The aim was to find the biaxial strain in the (001) plane for which the density of La3Y3TaNbO14 (P1) equals 6.61 g/cm³ to within 0.01 g/cm³. To this end, PBEsol calculations were run with VASP 6.6.1. The accessible settings are restricted to -1.6, -0.8, 0, +0.8 and +1.6 %, and no runs are possible at any other value.

The starting point was 0 %, for which 6.50 g/cm³ was found. A value that is too low has been obtained up to this point. Since stretching a crystal usually lowers its density, the setting -0.8 % is selected next, and the result is 6.57 g/cm³. The last two results, joined by a straight line, place the target at about -1.26 %. At -1.6 %, the nearest setting available, 6.64 g/cm³ was obtained. The target of 6.61 g/cm³ is bracketed by the results for -1.6 % and -0.8 %, two neighbouring settings, yet it is not met within the tolerance by either. Of the two, -1.6 % comes closest, with 6.64 g/cm³. If a straight line is drawn between the results, the target is reached at about -1.26 %.